Locating the pressure at which Ti3AlN (Pm-3m) attains a given volume per atom

For Ti3AlN (Pm-3m), the pressure is sought at which the volume per atom equals 13.11 Å³ to within 0.04 Å³. The calculations employ PBEsol and were run in the unnamed plane-wave code. Runs are possible at -2, -1, 0, 0.3, 0.7, 1.5, 3, 5, 7.5 and 10 GPa and at no other settings.

The initial run was made at 0 GPa and produced 13.64 Å³.

The value obtained so far is too high. Since pressure lowers the volume per atom, the next run was made at 3 GPa, which gives 13.42 Å³.

A linear estimate from the last two results places the target at about 7.23 GPa. The run was made at 7.5 GPa, the closest setting available, and yielded 13.11 Å³.

The result is within the tolerance, so no further runs are required.

The runs described above are listed below in the order in which they were carried out.

```
pressure (GPa)  volume per atom (Å³)
0                              13.64
3                              13.42
7.5                            13.11
```